Which of 10 crystals that contain barium has a formation energy of -2.5447 eV/atom, within 0.1000 eV/atom? To find out, we calculate the formation energy with PET-MAD-S 1.6 in UPET 0.3.1, one candidate at a time.

The mean atomic mass of every candidate is already known:

| candidate | mean atomic mass (u) |
|---|---|
| BaRh2Sb2 (I4/mmm) | 117.33 |
| BaSr4Al9 (R-3m) | 52.19 |
| Ba2Zr2N3F3 (P4mm) | 55.61 |
| BaLaCd10 (Pmmm) | 116.69 |
| BaSrMg2 (Cm) | 68.39 |
| BaP (P-6m2) | 84.15 |
| BaNaGa2InP4 (P-42m) | 59.83 |
| BaSiF6 (R-3m) | 34.93 |
| BaNaGaF6 (P312) | 38.23 |
| Ba2Hf2N3F3 (P-4m2) | 73.07 |

Among crystals that contain barium, a higher mean atomic mass has mostly gone together with a higher formation energy in earlier results. That helps decide which candidate to try.

Our first calculation, for BaRh2Sb2, gives -0.7774 eV/atom. The value lies above the target. A crystal with a lower mean atomic mass should help, so BaP (84.15 u) is next, giving -1.2035 eV/atom. The result is above the target, so we turn to a crystal with a lower mean atomic mass, namely Ba2Zr2N3F3 (55.61 u), which gives -2.4818 eV/atom. This crystal fits the target of -2.5447 eV/atom, and the search ends here.